Calculations with LDA in Quantum ESPRESSO 7.5, carried out for one candidate at a time, are used to find which of 9 crystals of space group Amm2 has a density of 4.136 g/cm³ within 0.300 g/cm³. The following table gives the known mean atomic mass of every candidate.

```
candidate   mean atomic mass (u)
SrZrO3                      45.4
TiTaAl4                     56.1
La2Pd4AsP3                  87.1
TiTa2CN2                    75.0
Ta2NbCN2                    82.5
TiVSi4                      35.2
CrWB2                       64.4
MgZrO3                      32.7
AlGaIn2Sb4                 101.7
```

Earlier calculations on crystals of space group Amm2 indicate that mean atomic mass and density mostly rise together: a higher mean atomic mass usually accompanies a higher density. The candidates are chosen accordingly.

1. Calculated first, Ta2NbCN2 has a density of 12.180 g/cm³.
2. The value lies above the target. The search therefore moves to TiVSi4, with a lower mean atomic mass of 35.2 u, and obtains 4.501 g/cm³.
3. Joining the two latest results by a straight line gives a mean atomic mass of roughly 33.0 u for the target. Among those left, MgZrO3 (32.7 u) is nearest, and its result is 3.958 g/cm³.

This crystal is therefore the one sought, and the search ends.